Calculations with PBEsol, performed with CP2K 2026.2, are used to establish at which biaxial strain in the (001) plane the strain normal to the plane of CrB (Cmcm) comes to −0.43 % within 0.09 %. The settings open to calculation are restricted to -1.6, -0.8, +0.8 and +1.6 %.

The search is begun at −1.6 %, where 0.94 % is obtained. The value obtained so far is too high. Since a crystal that is stretched in a plane usually gets thinner across it, the next run is made at −0.8 %, which gives 0.46 %. If the last two runs are joined by a straight line, the target is reached at about +0.68 %. The nearest setting that can be used is +0.8 %, where the value is −0.45 %. Since this falls within the tolerance, the search is complete, three runs having been made.

The complete set of runs discussed above is given in the table that follows, arranged in the order of execution.

| strain (%) | normal strain (%) |
|---|---|
| −1.6 | 0.94 |
| −0.8 | 0.46 |
| 0.8 | −0.45 |